Searching among crystals of space group P1 that contain oxygen for a crystal with a chosen effective electron mass

Which of 10 crystals of space group P1 that contain oxygen reaches an effective electron mass of 0.46 mₑ, within 0.01 mₑ? To answer this, the effective electron mass is computed with mBJ in VASP for one candidate at a time. These calculations start from structures relaxed in a preceding step with r2SCAN. For each candidate, the band gap is known from previous calculations. The values are as follows.

| candidate | band gap (eV) |
|---|---|
| MgZnCd2O4 | 2.2 |
| MgZn2CdO4 | 2.7 |
| MgZnCdO3 | 2.8 |
| ScAlGa2In4O12 | 3.5 |
| ZrHf3O8 | 5.2 |
| ScAl4GaIn2O12 | 4.3 |
| Mg3ZnCd4O8 | 2.5 |
| MgZn3Cd2O6 | 2.3 |
| Mg3ZnCd2O6 | 3.1 |
| LuYSiGeO7 | 6.7 |

Among crystals of space group P1 that contain oxygen, earlier results show that those with a larger band gap mostly have a larger effective electron mass. This guides the choice of the next candidate.

1. Starting the search, Mg3ZnCd4O8 is calculated first and gives 0.37 mₑ.
2. Since the result lies below the target, a crystal with a larger band gap is taken next: MgZnCdO3, at 2.8 eV, which gives 0.37 mₑ.
3. The result falls short of the target, so the search moves to Mg3ZnCd2O6, whose band gap of 3.1 eV is larger. It gives 0.40 mₑ.
4. Drawing a straight line through the two most recent results places the target near a band gap of 3.7 eV. The nearest remaining crystal is ScAlGa2In4O12, at 3.5 eV, which yields 0.36 mₑ.
5. Contrary to the rule of thumb, ScAlGa2In4O12 lands further from the target, so the band gap cannot be the only factor. The search goes on. With the last result too low, ScAl4GaIn2O12 is chosen next for its larger band gap of 4.3 eV. Its calculation gives 0.46 mₑ.

Since the result lies within the tolerance around the target of 0.46 mₑ, this crystal is the one sought, and the search is complete.